Volume per atom of FeNi (P4/mmm) as a function of biaxial strain in the (001) plane

For FeNi (P4/mmm), the question is which biaxial strain in the (001) plane gives a volume per atom of 10.76 Å³ within 0.03 Å³. Each run is an r2SCAN calculation in VASP. The answer is limited to the computed settings, which are -4.5, -3, -1.5 and 0 %.

The search begins at 0 % with a result of 11.13 Å³.

The last result is too high. As stretching a crystal usually gives it more volume, the next candidate is -3 %, whose run gives 10.78 Å³.

With this run the target of 10.76 Å³ is reached within the tolerance, after two runs in all.